This search finds the pressure that brings the lattice parameter c of Al6AsP5 (P3m1) to 18.9859 Å, with a tolerance of 0.0100 Å. All runs were done with PET-OMAD-S in UPET. For this question, the choice is limited to 0, 1, 2 and 3 GPa, since those are the only settings at which runs are possible.

Starting at 0 GPa, we obtain 19.0690 Å. At this point the result is too high. It is known that pressure usually shortens the lattice parameters. Following that, the next run uses 1 GPa, and the value there is 18.9917 Å. This is acceptably close to the target of 18.9859 Å, so the search is complete.